# Setting the band gap of Sc2AlN3 (P-3m1) through the strain along [0001] under uniaxial stress

The strain along [0001] under uniaxial stress is sought at which the band gap of Sc2AlN3 (P-3m1) reaches 0.27 eV, within 0.01 eV. This is answered by calculations with PBEsol in FLEUR. The crystal structures were relaxed beforehand with PBE. This is a different method. Only the settings -1.2, 0, +1.2 and +2.4 % are available for runs.

The first run is made at 0 %. It gives 0.33 eV. This result is too high. To find the direction, a second run is needed. At +2.4 %, it gives 0.44 eV. By a linear estimate, about −1.3 % is needed. This is rounded to −1.2 %. There, 0.27 eV is obtained. With this, the tolerance is met after three runs. No further runs are made.